# Band gap of GeSe (GeS type) as a function of pressure

For GeSe (GeS type), which pressure gives a band gap of 0.66 eV within 0.04 eV? Calculations with PBE+D3(BJ) in the unnamed plane-wave code decide. Runs can be made only at -1, 0, 1.8 and 4.2 GPa.

Starting at −1 GPa: 0.80 eV. Since the first run already sat at an end of the range and came out too high, every remaining candidate lies on one side of it. Next: 1.8 GPa. Result: 0.64 eV. The result lies within the tolerance around the target 0.66 eV. The search stops after two runs. Interpolation between the runs places exactly 0.66 eV at about 1.45 GPa.